This search looks for a crystal with a surface energy of 0.491 J/m², within 0.040 J/m², among 12 films with (001) faces that contain indium. The surface energy is calculated with PBEsol in GPAW 26.7.0, one candidate at a time.

The following table lists the mean nearest-neighbour distance of each candidate. These values come from earlier calculations.

```
candidate,crystal structure,film,mean nearest-neighbour distance (Å)
InAs(001),rock salt,14.1 Å,2.789
GaInBi2(001),P-4m2,4.8 Å,2.995
InS(001),Pnnm,3.9 Å,2.520
InBi(001),P4/nmm,14.6 Å,3.067
GaInS3(001),C2/m,14.0 Å,2.354
Sc4InN5(001),I4/m,4.5 Å,2.149
In(001),Cmce,12.6 Å,2.892
ScInN2(001),I4_1/amd,4.5 Å,2.189
Ca3In2As4(001),Pnnm,4.3 Å,2.690
YInN2(001),I4_1/amd,4.6 Å,2.251
NbInO4(001),P2/c,5.1 Å,1.896
InI(001),Cmcm,11.7 Å,3.189
```

The choice of candidates is guided by earlier results for films with (001) faces that contain indium. In these, the surface energy is mostly lower when the mean nearest-neighbour distance is larger.

The search begins with Sc4InN5(001), which gives a surface energy of 1.189 J/m². The target is lower than this result. The next choice is In(001), whose mean nearest-neighbour distance is larger, at 2.892 Å. It gives 0.477 J/m². The target of 0.491 J/m² is met by this crystal. The search stops after two runs.